**Locating a wanted band gap among crystals of space group P2/m that contain fluorine**

The band gap of 12 crystals of space group P2/m that contain fluorine is calculated one by one with PBEsol in VASP until one comes within 0.200 eV of 2.402 eV. For each candidate, the volume per atom is already known from earlier calculations and is given below.

| candidate | volume per atom (Å³) |
|---|---|
| Mg3HgF8 | 12.23 |
| NaLi2F3 | 9.62 |
| Mg3CdF8 | 12.01 |
| LuScF6 | 12.88 |
| RbY2AgF8 | 15.53 |
| Ag4OF | 14.03 |
| LiCrF4 | 10.63 |
| AlSbP2F2 | 18.63 |
| VCuI2F | 22.44 |
| MnNi3F8 | 11.29 |
| LiAgH2F4 | 10.48 |
| LiAgF | 12.96 |

Since earlier results for crystals of space group P2/m that contain fluorine show that those with a larger volume per atom mostly have a smaller band gap, the volume per atom of each candidate offered a guide to where its band gap would lie.

The search starts with LiCrF4, which gives a band gap of 1.406 eV. This is below the target, and NaLi2F3 is chosen next for its smaller volume per atom of 9.62 Å³. It yields 7.501 eV. The last two results, joined by a straight line, point to a volume per atom of about 10.46 Å³. Running LiAgH2F4 (10.48 Å³), the nearest remaining, gives 2.414 eV. This is the crystal sought, since its result meets the target of 2.402 eV.